### Tuning the electron affinity of GeSnSe4 (single layer) by adjusting the biaxial strain in its plane

Which biaxial strain in its plane gives GeSnSe4 (single layer) an electron affinity of 5.72 eV, within 0.01 eV? To find out, we ran PBE calculations in CP2K at several settings. We were able to run the calculations at -2.4, -1.2, 0, +1.2 and +2.4 %, and at no other settings.

A first calculation at 0 % gives a value of 5.60 eV. The first value is too low. A run at -2.4 % is needed to establish the direction, and it gives 5.47 eV. Based on a linear estimate through the last two runs, the target should lie at about +2.2 %. At +2.4 %, the nearest available setting, the result is 5.72 eV. This lies within the tolerance, which completes the search.

The complete set of runs, in order of execution, is given in the table that follows.

| strain (%) | electron affinity (eV) |
|---|---|
| 0 | 5.60 |
| -2.4 | 5.47 |
| 2.4 | 5.72 |